At which strain along [111] under uniaxial stress does the volume per atom of BP (zinc blende) come to 11.66 Å³, within 0.02 Å³? This is determined with PBEsol in Quantum ESPRESSO 7.5. No settings other than -2.4, -1.2, 0, +1.2 and +2.4 % were considered in the runs.

Starting at -1.2 %, a value of 11.44 Å³ is obtained.

It is known that stretching a crystal usually gives it more volume. As the current value is too low, +1.2 % is run next and gives 11.66 Å³.

With this, the tolerance is satisfied. In total, two runs were made.